The aim is to find, among 8 crystals with the wurtzite structure, one with an elastic constant C11 of 185 GPa, within 3 GPa. Candidates are calculated one by one with PBE in GPAW. Candidates and their mean nearest-neighbour distance, from prior calculations:

```
candidate  mean nearest-neighbour distance (Å)
MgTe                                     2.816
InAs                                     2.671
ZnS                                      2.355
BeS                                      2.114
ZnSe                                     2.479
BeSe                                     2.243
GeSn                                     2.683
BeTe                                     2.449
```

The choice follows a trend seen in earlier results for crystals with the wurtzite structure: where the mean nearest-neighbour distance is larger, the elastic constant C11 is mostly lower.

Starting with BeSe gives an elastic constant C11 of 151 GPa. To bring the value up, BeS is taken next, with a smaller mean nearest-neighbour distance of 2.114 Å. It gives 186 GPa. This crystal meets the criterion, so no further candidates are checked.